For Mn5Ir2Mo (Amm2), find the biaxial strain in the (010) plane that gives a volume per atom of 12.874 Å³, to within 0.030 Å³. You compute each setting with MACE-MPA-0 in MACE. Only the settings -1.6, -0.8, 0, +0.8 and +1.6 % are available for runs.

The search begins at +1.6 %, which gives 13.041 Å³. So far the result is too high. We know that stretching a crystal usually gives it more volume. This tells us which side to search, and the next run uses +0.8 %, which gives 12.885 Å³. With this result the search is complete.